### Pressure and the lattice parameter c of SrZrAl2O6 (I-42m)

Question: at which pressure does the lattice parameter c of SrZrAl2O6 (I-42m) reach 7.461 Å, within 0.004 Å? Calculations with PBEsol in VASP 6.6.1 answer it. Only the following settings are available: 0, 2.5, 5 and 10 GPa.

Start at 0 GPa. Result: 7.498 Å. Because pressure usually shortens the lattice parameters and the current value is too high, the next setting to try is 5 GPa. This yields 7.462 Å. That meets the tolerance, and the search stops after two runs.